## Finding a crystal with a chosen band gap among crystals of space group R3

Aim: a crystal among 13 crystals of space group R3 with a band gap of 3.33 eV, within 0.20 eV. Method: PBEsol in CP2K, one candidate at a time.

Known values of the mean nearest-neighbour distance, from earlier calculations, for each candidate:

```
candidate   mean nearest-neighbour distance (Å)
LiTa2AgO6                                 1.995
Ge7Te6Se                                  2.791
Sc2AlGaSe6                                2.589
ScAl2InS6                                 2.447
HfZn2SiO6                                 1.866
La5YO9                                    2.366
MgHfZnSnO6                                2.018
Mg2GeSnS6                                 2.470
Co3RuSi3Ge                                2.329
Y3AlO6                                    2.039
ScAl2GaSe6                                2.559
Mg2SiGeO6                                 1.863
Co3PtSi4                                  2.344
```

For crystals of space group R3, earlier results show the mean nearest-neighbour distance and the band gap mostly moving in opposite directions: a larger mean nearest-neighbour distance, a smaller band gap. I choose the candidates with this in mind.

Run 1: Ge7Te6Se, with a band gap of 0.29 eV.

The value is below the target. I move to Co3RuSi3Ge, whose mean nearest-neighbour distance is smaller (2.329 Å), and obtain 0.00 eV.

With Co3RuSi3Ge, the value moved away from the target. This shows that the mean nearest-neighbour distance is not the only thing that counts. I continue. Since the result falls short of the target, I choose Mg2SiGeO6, with a smaller mean nearest-neighbour distance of 1.863 Å. It yields 4.19 eV.

Linear estimate from the last two results: the target at a mean nearest-neighbour distance near 1.959 Å. The closest remaining candidate is LiTa2AgO6, with 1.995 Å, and it yields 2.12 eV.

From a straight line through the previous two points, I expect the target at a mean nearest-neighbour distance of roughly 1.918 Å. I calculate HfZn2SiO6 (1.866 Å), the nearest one left, and obtain 3.34 eV.

This is the crystal sought. The search is complete.